**Finding a crystal with a given surface energy among films that contain gallium**

The aim of this search is to find which of 11 films that contain gallium has a surface energy of 1.65 J/m², within 0.04 J/m². The surface energy is calculated with MACE-MPA-0+D3(BJ) in MACE 0.3.16 for one candidate at a time.

Earlier calculations provide the mean nearest-neighbour distance of each candidate, and the table below summarises them.

```
candidate          crystal structure    film  mean nearest-neighbour distance (Å)
GaAs(110)                zinc blende   4.0 Å                                 2.43
GaIn4As5(11-20)                  R3m   6.4 Å                                 2.57
Ga2PN(100)                    Pmn2_1   5.2 Å                                 2.00
Ga4CdSb4S(11-20)                 R3m   8.6 Å                                 2.56
Al2GaP3(010)                    Imm2  11.6 Å                                 2.34
GaIn2Sb2As(010)                   Cm   6.7 Å                                 2.58
AlGaO3(0001)                     R-3   4.5 Å                                 1.82
InGaZnO4(11-20)                  R3m   5.0 Å                                 1.95
Al3GaIn2N6(10-10)               P31m  14.8 Å                                 1.92
ScGaN2(11-20)                   P3m1   6.8 Å                                 1.93
Al4GaSb5(11-20)                  R3m   6.5 Å                                 2.64
```

Earlier results for films that contain gallium indicate that a larger mean nearest-neighbour distance mostly goes together with a lower surface energy. The choice of candidates was based on this.

The first calculation is made for GaIn4As5(11-20) and gives 0.68 J/m². With the result too low, Al3GaIn2N6(10-10) is chosen next for its smaller mean nearest-neighbour distance of 1.92 Å. It gives 1.82 J/m². By a linear estimate from the last two runs, the target lies at a mean nearest-neighbour distance of about 2.02 Å. The calculation for the nearest remaining candidate, Ga2PN(100) with 2.00 Å, gives 0.90 J/m². The last two results define a straight line that reaches the target at a mean nearest-neighbour distance of about 1.93 Å. Of the candidates not yet calculated, ScGaN2(11-20) (1.93 Å) is closest, and its result is 1.63 J/m². With this result the search is complete: this crystal is the one that was looked for, and it took four runs to find it.